The pressure at which the lattice parameter a of Cu2IrReN6 (R-3) reaches 5.0737 Å, within 0.0040 Å, is sought here by calculations with PBEsol in VASP. The settings considered here are restricted to 0, 4, 8, 12 and 16 GPa.

An initial run is made at 0 GPa and results in 5.0931 Å. It is known that pressure usually shortens the lattice parameters. With the current value too high, the calculation was therefore repeated at 8 GPa, which yielded 5.0546 Å. A straight line through the last two runs reaches the target at about 4.0 GPa. The nearest available setting, 4 GPa, gives 5.0732 Å. The target of 5.0737 Å is thus reached at 4 GPa, with 5.0732 Å.